# Finding a crystal with a target Debye temperature among crystals with the rock-salt structure

Among 8 crystals with the rock-salt structure, we look for one whose Debye temperature comes to 156.63 K, with a tolerance of 20.00 K. We compute the Debye temperature candidate by candidate, using MACE-MPA-0+D3(BJ) in MACE 0.3.16.

For every candidate, the mean atomic mass is already known. The table shows these values.

| candidate | mean atomic mass (u) |
|---|---|
| MgS | 28.18 |
| ZnO | 40.69 |
| CaO | 28.04 |
| BaS | 84.70 |
| CsF | 75.95 |
| CaS | 36.07 |
| RbF | 52.23 |
| SrO | 51.81 |

Earlier results show a trend for crystals with the rock-salt structure. When their mean atomic mass is higher, their Debye temperature is mostly lower, so I let this guide the choice.

1. Our first calculation treats CaS and gives a Debye temperature of 458.65 K.
2. Because the result is too high, we move to a higher mean atomic mass and choose CsF (75.95 u). Its result is 169.46 K.

This matches 156.63 K within the tolerance, so the search ends here after two runs.